Search over 14 crystals of space group P-3m1 that contain oxygen for a density of 9.016 g/cm³, within 0.200 g/cm³. Method: PBE. Program: VASP. One candidate per run. The mean atomic mass is known for all candidates and is given here.

```
candidate  mean atomic mass (u)
K2PtO2                     61.1
CdSb2O4                    60.0
In2GeO                     79.6
CdPbO2                     87.9
MgCd2O3                    49.5
Cd3O2                      73.8
Sr2AlO                     54.6
YMg2O2                     33.9
BaSr2O2                    68.9
Zn3In4O                    83.9
Li3ZrO                     25.6
CdS2O2                     41.7
Zn4O                       55.5
LiHf2O2                    79.2
```

Among crystals of space group P-3m1 that contain oxygen, those with a higher mean atomic mass mostly have a higher density. The search uses this. Starting with MgCd2O3 gives a density of 6.594 g/cm³. Too low. Next is a crystal with a higher mean atomic mass, Cd3O2 at 73.8 u. Result: 6.491 g/cm³. The rule of thumb fails for Cd3O2. Its result lies further from the target. Other things than the mean atomic mass matter too. Search continues. To bring the value up, the next pick had a higher mean atomic mass. It was CdPbO2, whose mean atomic mass was 87.9 u, and the result was 9.077 g/cm³. That matches 9.016 g/cm³. Search done after three runs.